### The mean nearest-neighbour distance of crystals of three elements and a search for a target value

Here the question is which of 9 crystals of three elements has a mean nearest-neighbour distance of 2.0467 Å, within 0.0200 Å. To answer it, I calculate the mean nearest-neighbour distance with GFN1-xTB in tblite, one crystal at a time. For every candidate I already know the mean atomic mass, as the following table shows.

| candidate | structure | mean atomic mass (u) |
|---|---|---|
| Si3Ge4Sn | P3m1 | 61.69 |
| ZrW2S6 | P3m1 | 72.36 |
| Al3AsP2 | Imm2 | 36.30 |
| Ga5As4P | R3m | 67.93 |
| Si5PbC6 | P31m | 34.97 |
| V4C3O | Cmmm | 31.98 |
| V6CN5 | P2/m | 32.31 |
| Si5GeC4 | Cm | 26.11 |
| B7SbN8 | Imm2 | 19.34 |

Earlier results on crystals of three elements link a higher mean atomic mass to a larger mean nearest-neighbour distance in most cases, and I rely on that when picking candidates. First I calculate Al3AsP2, which gives 2.3885 Å. Too high, so the next candidate should have a lower mean atomic mass. I pick B7SbN8, with 19.34 u, which gives 1.5022 Å. If I draw a straight line through the last two results, the target falls at a mean atomic mass of about 29.76 u. The closest remaining candidate is V4C3O, at 31.98 u, and it yields 2.0553 Å. That matches the target of 2.0467 Å, and I stop after three runs.